Of 9 crystals that contain copper, one with a mean nearest-neighbour distance of 2.5167 Å, within 0.0100 Å, is sought. Each candidate is calculated in turn with PBE in GPAW.

The mean atomic mass of each candidate is already known:

```json
[
  {"candidate": "Cu3AuBr4", "structure": "I4/mmm", "mean atomic mass (u)": 88.40},
  {"candidate": "BaNiCuAs2", "structure": "I-4m2", "mean atomic mass (u)": 81.88},
  {"candidate": "InCuAg", "structure": "P3m1", "mean atomic mass (u)": 95.41},
  {"candidate": "Lu3CuTe2S3", "structure": "P-62m", "mean atomic mass (u)": 104.43},
  {"candidate": "Fe2NiCu", "structure": "P4/mmm", "mean atomic mass (u)": 58.48},
  {"candidate": "BaCuRuAs2", "structure": "I-4m2", "mean atomic mass (u)": 90.36},
  {"candidate": "Cu2Se", "structure": "Pn-3m", "mean atomic mass (u)": 68.69},
  {"candidate": "MgCu2Sn", "structure": "P6_3/mmc", "mean atomic mass (u)": 67.53},
  {"candidate": "CeCuBi", "structure": "half-Heusler", "mean atomic mass (u)": 137.55}
]
```

For crystals that contain copper, earlier results indicate that mean atomic mass and mean nearest-neighbour distance mostly rise together: a higher mean atomic mass usually means a larger mean nearest-neighbour distance. The next candidate is picked on this basis.

First, InCuAg. Result: 2.7535 Å.

Too high. Next candidate, lower in mean atomic mass: MgCu2Sn (67.53 u), with 2.5681 Å.

The linear estimate for the mean atomic mass is about 59.80 u, and of the remaining candidates Fe2NiCu comes nearest, with 58.48 u. It gives 2.5230 Å.

The result matches the target 2.5167 Å, so this is the crystal looked for. The search stops after three runs.